## Finding the pressure that gives Be2PtRu (P4/mmm) a target volume per atom

The volume per atom of Be2PtRu (P4/mmm) should come to 10.858 Å³, within 0.007 Å³. I search over the pressure, with PBE in SIESTA. Runs are possible at 0, 2, 4, 6 and 8 GPa only.

At 8 GPa the result is 10.754 Å³. So far the result is too low. I know that pressure lowers the volume per atom. That points to 6 GPa, and there I got 10.787 Å³.

A linear estimate gives about 1.7 GPa. I take 2 GPa, the nearest setting, and get 10.854 Å³. This result is within the tolerance, so no further runs are needed.

For reference, I list the runs above in chronological order.

```
pressure (GPa)  volume per atom (Å³)
8                             10.754
6                             10.787
2                             10.854
```